At what biaxial strain in the (0001) plane does the minimum direct gap of Sb2S3 (R-3m) come to 0.584 eV within 0.006 eV? I determined this with HSE06 calculations in VASP 6.6.1. I used structures relaxed with PBE+D3(BJ) as input for these calculations. The available runs cover -2.4, -1.2, 0, +1.2 and +2.4 % and nothing in between.

The run at 0 % comes out at 0.555 eV. Since the result is too low and one point gives no direction, I add a run at -1.2 %. It gives 0.583 eV. This lies close enough to the target of 0.584 eV, and I stopped after two runs.